For TaNb3AsP3 (Cm), the pressure that brings the volume per atom to 15.3 Å³ within 0.1 Å³ was sought through calculations with r2SCAN in VASP. The settings available for the runs are limited to 0, 5, 10, 15 and 20 GPa.

The first run, at 0 GPa, gave 16.3 Å³.

Because pressure lowers the volume per atom, a value that is too high indicates on which side the next setting should lie. Accordingly, 10 GPa was tried, with a result of 15.5 Å³.

The last step went in the right direction but not far enough, so the next run was made further on, at 15 GPa. It gave 15.2 Å³.

The target of 15.3 Å³ was thus met within the tolerance, and no further runs were made.